## Which biaxial strain in the (0001) plane gives HfSnSe4 (P-3m1) the wanted minimum direct gap

The goal is the biaxial strain in the (0001) plane at which HfSnSe4 (P-3m1) has a minimum direct gap of 0.97 eV, to within 0.01 eV. Runs use LDA in Elk 10.4.9. The crystal structures were relaxed beforehand with r2SCAN+D3(BJ). Settings available for runs: -1, 0, +1 and +2 %. Intermediate values are not covered.

At 0 %, the calculation gives 0.91 eV. The value is too low. With a single point the direction is unclear, so we try +2 %, which gives 0.97 eV. This is within the tolerance, so the search ends.